The mean nearest-neighbour distance of 11 crystals of space group P4/nmm is calculated one by one with PET-MAD-S 1.6 (UPET) until one reaches 2.289 Å within 0.030 Å.

Candidates with their known mean atomic mass:

```
candidate,mean atomic mass (u)
HfCd,145.45
TaNbN,95.95
CoNiSi4,38.33
NiRu2,86.94
BaCdSbF,97.62
AuPt,196.03
LaGa2Pd2,98.24
LaTeF,95.17
BaZnPdSb2,110.53
CaCdPF,50.62
SrZnNF,46.50
```

For crystals of space group P4/nmm, earlier results give a trend: where the mean atomic mass is higher, the mean nearest-neighbour distance is mostly larger. The choice of candidates follows this.

BaCdSbF first. Result 2.799 Å.

Above target. The next candidate, CoNiSi4, has a lower mean atomic mass of 38.33 u and returns 2.288 Å.

This is the crystal sought. Search closed.